The biaxial strain in the (001) plane at which the in-plane stress of BaNaZrBiO6 (F-43m) reaches −7.7 GPa, within 1.0 GPa, is determined from calculations with PET-MAD-S 1.6+D3(BJ) in UPET 0.3.1. The set of settings for which runs are possible is limited to -2.4, -1.2, +1.2 and +2.4 %.

Starting at +1.2 %, the calculation yields 3.9 GPa.
It is known that more stretching needs more tensile stress. With the value so far too high, −2.4 % was therefore calculated next, giving −9.7 GPa.
The target lies between the results at −2.4 % and +1.2 %, so the next calculation is carried out at −1.2 %, giving −4.6 GPa.
Neither −2.4 % nor −1.2 % gives a result within the tolerance of the target, although these neighbouring settings bracket −7.7 GPa. The closest result is that of −2.4 %, −9.7 GPa. By linear interpolation, the target would be reached at about −1.9 %.

A complete list of the runs, arranged in the sequence in which they were carried out, is given in the table below.

```
strain (%),in-plane stress (GPa)
1.2,3.9
-2.4,-9.7
-1.2,-4.6
```